YCu (CsCl type): adjusting pressure to reach a given lattice parameter a

Using CP2K at the LDA level, we searched for the pressure giving YCu (CsCl type) a lattice parameter a of 3.355 Å, within 0.002 Å. Calculations can only be run at the following settings: 0, 1, 2, 3 and 4 GPa.

A first calculation at 0 GPa yields 3.380 Å.

The current value is too high. As pressure usually shortens the lattice parameters, 1 GPa is the sensible next step, and it gives 3.367 Å.

Drawing a straight line through the last two results suggests about 1.9 GPa. The nearest setting we can use is 2 GPa, giving 3.355 Å.

This is close enough to 3.355 Å, and the search ends after three runs.